For NbAg (P4/mmm) we seek the biaxial strain in the (001) plane that brings its Fermi velocity to 6.089 ×10⁵ m/s, allowing a tolerance of 0.040 ×10⁵ m/s. The calculations are run with PBEsol in Quantum ESPRESSO 7.5. Only the settings -3, -1.5, 0, +1.5 and +3 % can be computed. Intermediate values are not available.

Starting at 0 %, the result is 5.545 ×10⁵ m/s. Since the result is too low and its trend is not yet known, a second calculation is carried out at +1.5 %, giving 5.293 ×10⁵ m/s. The straight line through the last pair of points crosses the target at about -3.2 %, so the next run is at -3 %, the nearest setting. It yields 6.111 ×10⁵ m/s. This meets the target of 6.089 ×10⁵ m/s within the tolerance, and the search ends after three runs.